Finding the pressure at which Sr2HfSnO6 (Fm-3m) reaches a target volume per atom

Here the task is to tune the pressure until the volume per atom of Sr2HfSnO6 (Fm-3m) is 13.78 Å³, within 0.03 Å³. The runs are done with MACE-MPA-0 in MACE. The settings you can choose from are 0, 2, 4 and 6 GPa, and nothing in between can be run.

Our first run is at 0 GPa. The result is 13.95 Å³. The current value is too high. We know that pressure lowers the volume per atom. That points to 2 GPa as the next setting, and it gives 13.77 Å³. This lies within the tolerance of the target, so no further runs are needed.